### Finding a crystal with a target change in volume per atom among nitrogen-doped crystals

Which of 14 nitrogen-doped crystals has a change in volume per atom of -2.55 %, within 0.10 %? The change in volume per atom is computed one candidate at a time with PET-OMat-S in UPET. Here are the candidates with their distance to the site's neighbours, taken from earlier calculations:

| candidate | crystal structure | defect | mean distance to neighbours (Å) |
|---|---|---|---|
| AlAuO2 | R-3m | N-doped, cell of 28 atoms | 1.9437 |
| ZnO | P4_2/mnm | N-doped, +3% biaxial strain in the (001) plane, cell of 32 atoms | 1.9588 |
| Cu2O | Pn-3m | N-doped, cell of 24 atoms | 1.8132 |
| MnCoTeC | Pmn2_1 | N-doped, cell of 32 atoms | 1.9466 |
| TiSi3C4 | P3m1 | N-doped, cell of 32 atoms | 1.9699 |
| Nb4C3 | R-3m | N-doped, cell of 28 atoms | 2.2894 |
| Si4SnC5 | R3m | N-doped, cell of 40 atoms | 1.9680 |
| ZnCd2Te2Se | P3m1 | N-doped, cell of 24 atoms | 2.2225 |
| KY2CuS4 | Cmcm | N-doped, cell of 32 atoms | 2.5040 |
| LiCuPO4 | P-1 | N-doped, cell of 28 atoms | 1.6576 |
| Nb3S4 | P6_3/m | N-doped, cell of 28 atoms | 2.3905 |
| Li2MgSi | P-43m | N-doped, cell of 32 atoms | 3.0526 |
| TiSiO4 | P2 | N-doped, cell of 36 atoms | 1.8268 |
| Si4GeC3 | I-42m | N-doped, cell of 32 atoms | 1.9986 |

The choice uses a trend from earlier results for nitrogen-doped crystals: where the distance to the site's neighbours is larger, the change in volume per atom is mostly smaller.

1. First up: N-doped MnCoTeC, giving 0.01 %.
2. Above the target. A larger distance to the site's neighbours is tried with N-doped KY2CuS4 (2.5040 Å), which gives -2.57 %.

So the answer is N-doped KY2CuS4, with -2.57 % for a target of -2.55 %, found in two runs.